## Finding the biaxial strain in the (010) plane at which Mg3ZnS4 (C2/m) has a given density

Exercise: at which biaxial strain in the (010) plane does the density of Mg3ZnS4 (C2/m) reach 3.156 g/cm³, within 0.010 g/cm³? We answer this with calculations using r2SCAN in VASP. Only the following settings can be computed: -2.4, -1.2, 0, +1.2 and +2.4 %.

We start at -1.2 %. The result is 3.272 g/cm³. We have a value that is too high. It is known that stretching a crystal usually lowers its density. This points to +1.2 % as the next setting. That run gives 3.161 g/cm³. The result lies within the tolerance. We are done after two runs.